Objective: one of 16 films that contain bismuth with a surface energy of 0.68 J/m², to within 0.03 J/m². Method: SevenNet-l3i5 in SevenNet 0.13.0, one candidate per run. For each candidate, the mean nearest-neighbour distance is available from earlier calculations and is given in the table below.

| candidate | crystal structure | film | mean nearest-neighbour distance (Å) |
|---|---|---|---|
| GaBiTeO6(11-20) | P312 | 5.2 Å | 1.92 |
| NaBi(101) | P4/mmm | 11.3 Å | 3.26 |
| In2Ni3Bi2(001) | C2/m | 15.6 Å | 2.62 |
| PbBi(110) | P4/mmm | 12.2 Å | 3.38 |
| InNi2Bi(100) | Pmn2_1 | 6.1 Å | 2.58 |
| NaBiTe2(11-20) | R-3m | 4.5 Å | 2.94 |
| InBiO3(100) | Pnma | 12.2 Å | 2.18 |
| Mn2BiSb(11-20) | P-6m2 | 4.2 Å | 2.66 |
| TiCoBi(110) | half-Heusler | 4.2 Å | 2.35 |
| Ga5BiSb4(11-20) | R3m | 4.4 Å | 2.66 |
| GaCu2Bi(11-20) | P-6m2 | 4.1 Å | 2.41 |
| Ba2Bi2Se3O2(010) | C2/m | 4.2 Å | 2.39 |
| GaInBi2(001) | P4_2/nmc | 9.9 Å | 2.98 |
| Bi4PClO4(010) | C2/m | 5.8 Å | 2.33 |
| La2BiO2(100) | I4/mmm | 4.1 Å | 2.49 |
| RhBi(10-10) | NiAs type | 10.9 Å | 2.76 |

For films that contain bismuth, a lower surface energy is mostly found together with a larger mean nearest-neighbour distance, according to earlier results. Candidates are chosen accordingly.

Starting with PbBi(110), the surface energy is 0.22 J/m².

The value falls short of the target. RhBi(10-10), whose mean nearest-neighbour distance is smaller at 2.76 Å, is calculated next. It gives 0.70 J/m².

This crystal is therefore identified as the one sought, and no further candidates are examined.